Matching a target longitudinal speed of sound within a set of crystals of space group Cm

Target: a longitudinal speed of sound of 8.315 km/s, within 0.200 km/s, among 10 crystals of space group Cm. Candidates are calculated one at a time with PET-OMAD-S+D3(BJ) in UPET 0.3.1. Earlier calculations give the following values of mean nearest-neighbour distance for the candidates.

```
candidate     mean nearest-neighbour distance (Å)
Al4SbAsP2                                  2.3954
Al4GaInN6                                  1.9044
Y2ScAlN4                                   2.1378
Ga2In2SbAsP2                               2.4459
YSc2AlN4                                   2.1414
Al6SbAsP4                                  2.3747
Al5GaP4N2                                  2.0816
ScGa2In3As6                                2.4989
Al5InP6                                    2.3563
AlGa5N6                                    1.9171
```

The choice relies on earlier results for crystals of space group Cm: where the mean nearest-neighbour distance is larger, the longitudinal speed of sound is mostly lower. Starting with Al5GaP4N2, the calculation gives 7.590 km/s. The value is too low. AlGa5N6, with a smaller mean nearest-neighbour distance of 1.9171 Å, comes next and gives 7.568 km/s. AlGa5N6 moves the value away from the target. The rule of thumb fails here, and mean nearest-neighbour distance is not the only factor. The search continues. Falling short of the target, I turned to a crystal with a smaller mean nearest-neighbour distance, Al4GaInN6 at 1.9044 Å. It gives 8.204 km/s. This crystal satisfies the search for 8.315 km/s. Total: three runs.